Which biaxial strain in the (0001) plane gives NbVCN (P3m1) the wanted Fermi velocity

This search looks for the biaxial strain in the (0001) plane that gives NbVCN (P3m1) a Fermi velocity of 3.700 ×10⁵ m/s, within 0.020 ×10⁵ m/s. Each run is a calculation with SCAN in VASP. Runs were possible at a fixed set of values, namely -3, -1.5, 0, +1.5 and +3 %.

At +3 %, the first calculation yields 3.462 ×10⁵ m/s. The first run sat at one end of the range of settings, and its result came out too low. That leaves settings on one side only. The next run, at +1.5 %, gives 3.505 ×10⁵ m/s. Right direction, not far enough. The search continues at 0 %, which yields 3.582 ×10⁵ m/s.

A linear estimate from the last two runs puts the target near -2.3 %. We run at -3 %, the nearest setting. The result is 3.780 ×10⁵ m/s. Following a straight line through the last two points leads to about -1.8 %. The nearest setting on offer is -1.5 %, and it yields 3.689 ×10⁵ m/s. That is within the tolerance, so the search ends here.